The search is for one of 14 crystals of space group Fm-3m with a mean nearest-neighbour distance of 2.6300 Å, give or take 0.0300 Å. Each candidate is calculated in turn with r2SCAN in the unnamed plane-wave code.

To guide the search, the mean atomic mass of each candidate is listed below:

```
candidate,mean atomic mass (u)
Ca2AlRuO6,30
LaCl3,61
Ca6BiSbN2,60
GaGe3,72
K2TaVO6,41
La2RuSbO6,60
Ba2NaReO6,58
Zr3PbO4F6,47
Ti6AlSnC2,46
Cs2NaInF6,52
CuPt7,179
Sr2ScRuO6,42
Cs2GeF6,50
MnZnF6,29
```

Among crystals of space group Fm-3m, a higher mean atomic mass has mostly gone together with a larger mean nearest-neighbour distance in earlier results. That helps decide which candidate to try.

We start with K2TaVO6, which comes out at 2.0743 Å. That falls short of the target, which points to a higher mean atomic mass. The choice is GaGe3, with a mean atomic mass of 72 u, and it comes out at 2.8846 Å. A straight line through the last two results puts the target at a mean atomic mass of about 62 u. Of the crystals left, LaCl3 comes closest, at 61 u, and it gives 3.0809 Å. LaCl3 breaks the rule of thumb. Its result lies further from the target, which shows that the mean atomic mass alone does not decide the outcome. To bring the result down, a crystal with a lower mean atomic mass is chosen, namely Sr2ScRuO6 at 42 u, and it yields 2.1260 Å. The last two results, joined by a straight line, reach the target at a mean atomic mass of about 52 u. Among the remaining crystals, Cs2NaInF6 is nearest with 52 u, giving 2.3289 Å. The result is below the target, so we turn to a crystal with a higher mean atomic mass, namely Ca6BiSbN2 (60 u), which gives 2.6345 Å. That settles it: this crystal is the one we were after.